## Searching crystals of two elements for a target band gap

We have 16 crystals of two elements and want one whose band gap is 8.038 eV, give or take 0.200 eV. The band gap is calculated with HSEsol in VASP, one candidate at a time. The crystal structures were relaxed beforehand with PBEsol. Here is the mean atomic mass of each candidate, which we already know:

```
candidate    structure  mean atomic mass (u)
TiO2              C2/m                    27
HgTe       zinc blende                   164
SiO2          I4_1/amd                    20
TiO2              Pbcn                    27
GeTe         NiAs type                   100
SnO2          P4_2/mnm                    50
Mg3P2            P-3m1                    27
AlAs          wurtzite                    51
SiSn                Cm                    73
Si7Ge3             R3m                    41
SiS2              Pa-3                    31
HgTe            P3_221                   164
NaSi2           P4_132                    26
Al2S3             R-3c                    30
AgBi2             Cmcm                   175
Si3Ge7             R3m                    59
```

Previous calculations on crystals of two elements show a pattern: where the mean atomic mass is higher, the band gap is mostly smaller. This steers our choice.

Our first calculation, for Si3Ge7, gives 0.977 eV. The value is too low, so we went for SiO2, which has a lower mean atomic mass of 20 u. It gives 8.106 eV. So this is the crystal we were looking for, and the search ends after two runs.